### Searching crystals of space group P4/mmm for a given density

Among 11 crystals of space group P4/mmm, the search looks for one with a density of 18.7 g/cm³ (within 0.3 g/cm³). Each candidate is calculated separately with PBE in VASP.

The following table shows the mean atomic mass of all candidates, known in advance.

```
candidate  mean atomic mass (u)
CsTl                      168.6
LuGaAs2                    98.6
Ga5Mo                      74.1
Sc2AlAs3                   56.9
Pb4O                      169.0
Sn5As3                    102.3
InO2                       48.9
Os                        190.2
TaPTe                     113.2
SnPb5Se6                  135.7
PrMgH                      55.4
```

Within crystals of space group P4/mmm, previous results show a link between the two properties: a higher mean atomic mass mostly means a higher density. The next candidate is chosen with this in mind.

The search begins with TaPTe, which gives 8.2 g/cm³.

The last result is too low, so a crystal with a higher mean atomic mass is next: Os, whose mean atomic mass is 190.2 u. It gives 18.6 g/cm³.

This is the crystal that was looked for, found after two runs.